We require the biaxial strain in the (0001) plane that brings the band gap of ScAlMgO4 (R3m) to 4.107 eV (tolerance 0.008 eV). Runs were made with VASP at the PBE level. Runs are limited to 0, +0.5, +1 and +1.5 %, and no intermediate settings are available.

A first calculation at 0 % yields 4.217 eV. Because the first setting was at the edge of the range and its value was too high, the remaining settings all lie in one direction. +1 % follows and returns 4.112 eV. This meets the target of 4.107 eV within tolerance. The search is complete after two runs.